### Finding the biaxial strain in the (001) plane that gives BaSrZrSnO6 (F-43m) a chosen volume per atom

The task is to find the biaxial strain in the (001) plane at which BaSrZrSnO6 (F-43m) has a volume per atom of 13.74 Å³. A deviation of 0.04 Å³ is allowed. Each run uses LDA in GPAW. Settings in between cannot be run. The allowed settings are -2, -1, 0, +1 and +2 %.

We start at 0 %. The result is 13.55 Å³. The result so far is too low. We know that stretching a crystal usually gives it more volume. So the next run uses +2 %. It gives 13.95 Å³. A straight line through the last two runs reaches the target at about +1.0 %. The nearest available setting is +1 %. It gives 13.75 Å³. The result agrees with 13.74 Å³ within the tolerance. The search ends after three runs.